The goal is to find the biaxial strain in the (100) plane that brings the in-plane stress of AlAgS2 (I-42d) to 0.653 GPa, with a tolerance of 0.100 GPa. Each run is a PBEsol calculation in VASP. Keep in mind that runs exist for -2, -1, +1 and +2 % only.

We start at −2 % and get −1.349 GPa. At this point the result is too low, and more stretching needs more tensile stress. The search therefore continues with −1 %, which yields −0.671 GPa. Fitting a straight line through the last two runs gives about +1.0 % for the target. The next run is therefore at +1 %, the nearest available setting, and gives 0.665 GPa. This is within the tolerance, so the search ends here.